At which biaxial strain in the (0001) plane does the mean nearest-neighbour distance of ZnCd5S6 (R3) come to 2.442 Å, within 0.002 Å? This is determined with Stillinger-Weber in LAMMPS 22 Jul 2025. The accessible settings are limited to -3, -2, -1 and 0 %.

The calculation at 0 % comes first and gives 2.454 Å. The result is too high. It is known that stretching a crystal usually moves its atoms apart, which points to -2 %. The run at -2 % gives 2.429 Å.

From a straight line through the last two results, the target lies at about -1.0 %. We run at -1 %, the nearest setting available, and obtain 2.442 Å. The target of 2.442 Å is thus met within tolerance, after three runs.